**Finding the biaxial strain in the (0001) plane that gives WTe2 (P6_3/mmc) the right volume per atom**

Calculations with rev-vdW-DF2 in VASP are used to track down the biaxial strain in the (0001) plane at which the volume per atom of WTe2 (P6_3/mmc) comes to 25.74 Å³, allowing a margin of 0.05 Å³. Runs are available at 0, +0.8, +1.6 and +2.4 % and at no other settings.

The search begins at 0 %, where the result is 25.47 Å³. It is known that stretching a crystal usually gives it more volume. Since the value found so far is too low, the search shifts accordingly to +1.6 %, where the result is 26.08 Å³. A straight line through the last two runs reaches the target at about +0.71 %. The nearest available setting is +0.8 %, which gives 25.77 Å³. With that, the target of 25.74 Å³ is met within the tolerance, and three runs turned out to be enough.